# Identifying a crystal among crystals that contain arsenic with a required effective electron mass

The aim is to find, among 10 crystals that contain arsenic, a crystal whose effective electron mass is 0.153 mₑ to within 0.010 mₑ. Candidates are calculated one after another using PBEsol in VASP. The minimum direct gap of each candidate is known from earlier calculations and is listed below.

| candidate | structure | minimum direct gap (eV) |
|---|---|---|
| AlAsO4 | P3_221 | 4.021 |
| Al3In3As5P | Cm | 0.716 |
| KZnAs | P6_3/mmc | 0.382 |
| MgSiAs2 | Pna2_1 | 1.538 |
| Al5As4P | R3m | 1.974 |
| Rb2SnAs2 | Ibam | 1.033 |
| Ge2As2O | Cmc2_1 | 0.764 |
| Sr3AsN | Pnma | 0.682 |
| K2CuAsCl6 | Fm-3m | 1.645 |
| AlGa3InAs5 | Imm2 | 0.368 |

Previous calculations on crystals that contain arsenic show that a larger effective electron mass is mostly found together with a larger minimum direct gap. The next candidate is chosen with this in mind.

For the first candidate, Al3In3As5P, the effective electron mass comes out as 0.061 mₑ. Since the value falls short of the target, the next candidate has a larger minimum direct gap. This is K2CuAsCl6 (1.645 eV), which yields 0.340 mₑ. From the last two results, a straight line indicates a minimum direct gap of roughly 1.022 eV. Rb2SnAs2, whose minimum direct gap of 1.033 eV is nearest among those left, gives 0.158 mₑ. With this result inside the tolerance, the crystal is identified and the search stops.